This search concerns TiBiO3 (cubic perovskite): which pressure gives a volume per atom of 11.802 Å³, within 0.020 Å³? Each run is a PBEsol calculation in Quantum ESPRESSO 7.5. The settings available for the runs are 0, 2, 4 and 6 GPa, and no others.

Run one is at 0 GPa. It gives 12.032 Å³. So far the result is too high. We know that pressure lowers the volume per atom, so the next run uses 4 GPa. It gives 11.797 Å³. This is within the tolerance, so the search ends here. For exactly 11.802 Å³, interpolation between the runs suggests a setting of about 3.91 GPa.